### Searching crystals that contain copper for a wanted density

Which of 11 crystals that contain copper has a density of 14.7 g/cm³, within 0.4 g/cm³? To find out, we run PET-MAD-S 1.6 calculations in UPET 0.3.1, one candidate per run. What we have to start with is the mean atomic mass of each one:

| candidate | structure | mean atomic mass (u) |
|---|---|---|
| InCuTe2 | R3m | 108 |
| CuAu2Pt3 | C2/m | 174 |
| CuGeAsSe | R3m | 73 |
| ScCu | CsCl type | 54 |
| HfTiCu2Si4 | P4mm | 58 |
| Cu2AuSn | F-43m | 111 |
| GaCuPCl | R3m | 50 |
| CuCSN | P6_3mc | 30 |
| Cu3Sn | Fm-3m | 77 |
| In12CuAg2Au | Pmm2 | 116 |
| CoCuSn2 | P-3m1 | 90 |

Earlier results for crystals that contain copper show that those with a higher mean atomic mass mostly have a higher density, so we use that to choose. The search opens with GaCuPCl, with a density of 4.1 g/cm³. Below the target. Next is In12CuAg2Au, whose mean atomic mass is higher at 116 u, giving 7.9 g/cm³. This undershoots. The search turns to CuAu2Pt3, whose mean atomic mass is higher at 174 u. The result is 18.7 g/cm³. Between 116 u and 174 u: that's the mean atomic mass the wanted crystal should have, judging by the results and the rule we followed. Unfortunately, none of the untried candidates has a mean atomic mass in that interval, so there's nothing left to pick. Of the three runs we made, the one that got nearest was for CuAu2Pt3, at 18.7 g/cm³.